For ZnTe (zinc blende), find the pressure that gives a Poisson's ratio of 0.3272, within 0.0040. Method PET-OMAD-S, program UPET. The settings are limited to 0, 1.5, 3 and 4.5 GPa.

Start at 0 GPa, giving 0.2941. Since the first run already sat at an end of the range and came out too low, the search can only move the other way. 1.5 GPa gives 0.3148. A straight line through the last two runs reaches the target near 2.4 GPa. The nearest available setting is 3 GPa, which gives 0.3368. No setting meets the target. The target of 0.3272 lies between the results for 1.5 GPa and 3 GPa, but neither is within tolerance. Closest is 3 GPa, with 0.3368. A straight line between the two results reaches the target at about 2.3 GPa.